Among 15 crystals that contain tantalum, we searched for one with a density of 6.425 g/cm³, within 0.400 g/cm³, calculating the density with PBE in GPAW 26.7.0 for one candidate at a time. The previously known mean atomic mass of the candidates is tabulated below.

```
candidate              mean atomic mass (u)
TaMn (Pmmn)                          117.94
TaCoW (P3m1)                         141.24
TaNbO4 (P-42_1m)                      56.31
TaAlSn2O6 (P4/mmm)                    54.13
TaNbP2 (C2)                           83.95
Ta5Nb (Pmmm)                         166.28
Ta3Nb2VN6 (P3)                        71.97
Ta2Se3 (P2_1/m)                      119.76
TaNbV (Imma)                         108.27
TaGa (P4/mmm)                        125.34
TiTaC2 (R3m)                          63.21
TaW2N3 (P-6m2)                        98.44
TaHO2 (P4/mmm)                        53.49
TaFeSb (half-Heusler)                119.52
Cs2TaBiS6 (Fm-3m)                     84.81
```

Previous results on crystals that contain tantalum showed the mean atomic mass and the density mostly rising together, those with a higher mean atomic mass having a higher density. This guided the search.

We began with TaNbP2, which gave 8.746 g/cm³. The result exceeded the target, so a candidate with a lower mean atomic mass was calculated next. For TaNbO4, with 56.31 u, the result was 7.812 g/cm³. As the result was too high, TaHO2 followed, with a lower mean atomic mass of 53.49 u. It gave 6.150 g/cm³. This crystal was accordingly the one sought, and no further candidates were examined after three runs.